The search seeks, among 12 crystals of space group Pmn2_1, one with a refractive index of 1.817 to within 0.060, calculating each candidate in turn with PBEsol in VASP 6.6.1. The band gap of each candidate, known from earlier calculations, is listed below.

| candidate | band gap (eV) |
|---|---|
| GaAlP2 | 1.4 |
| AgBiF4 | 2.1 |
| Mg2SeS | 2.7 |
| ScHO2 | 4.4 |
| RuSO | 1.3 |
| Li3PO4 | 6.0 |
| Li3TaO4 | 5.2 |
| AgAsF4 | 2.1 |
| Li3AsO4 | 4.2 |
| Mg2TeS | 1.7 |
| ScInN2 | 1.5 |
| GaHO2 | 3.4 |

Among crystals of space group Pmn2_1, a larger band gap has mostly gone with a lower refractive index in earlier results. The choice of candidates follows this rule.

The first calculation, of AgAsF4, yields 1.932. To lower the result, Mg2SeS, with a larger band gap of 2.7 eV, is calculated next: 2.108. Against the rule of thumb, Mg2SeS lies further from the target, a sign that band gap is not all that counts. To lower the result, GaHO2, with a larger band gap of 3.4 eV, is calculated next: 1.994. The last two results, joined by a straight line, point to a band gap near 4.5 eV. Among those left, ScHO2 at 4.4 eV is closest, and it gives 2.055. ScHO2 moves the result away from the target, so more than band gap matters. To lower the result, Li3TaO4, with a larger band gap of 5.2 eV, is calculated next: 1.788. At 1.788, Li3TaO4 meets the target of 1.817 in five runs.